Target: bulk modulus of 161.73 GPa, tolerance 5.00 GPa, among 11 crystals that contain platinum. Bulk modulus is computed per candidate, using SevenNet-l3i5 in SevenNet 0.13.0.

Formation energy of the candidates, from earlier calculations:

```
candidate   structure  formation energy (eV/atom)
Fe2Ni8PdPt         Pm                       −0.06
MnFeNi3Pt3      P-4m2                       −0.16
FeCoPt6          P4mm                       −0.08
Ni5Pt            C2/m                        0.00
Ga2Cd3Pt3        Pmm2                       −0.29
Al8Cu2PtRu         C2                       −0.47
PdPtGe2        Pmc2_1                       −0.48
CoPt          WC type                       −0.04
Mg2Pt3O8         R-3m                       −1.16
Fe2Pd3Pt3        Fmm2                       −0.11
AlAgPtIr         P4mm                       −0.28
```

Earlier results for crystals that contain platinum show that a higher formation energy mostly comes with a higher bulk modulus. This guides the choice of candidate.

Starting with Ga2Cd3Pt3, the bulk modulus comes out as 88.33 GPa. This lies below the target. A crystal with a higher formation energy is tried next: Ni5Pt, at 0.00 eV/atom. The result is 209.68 GPa. Linear estimate: formation energy near −0.11 eV/atom. Fe2Pd3Pt3, at −0.11 eV/atom, is nearest among those left and gives 216.97 GPa. Fe2Pd3Pt3 breaks the rule of thumb. Other factors besides formation energy matter here. Result too high. Next candidate AlAgPtIr, formation energy −0.28 eV/atom, lower than before. Result 165.03 GPa. Target met. This crystal ends the search after four runs.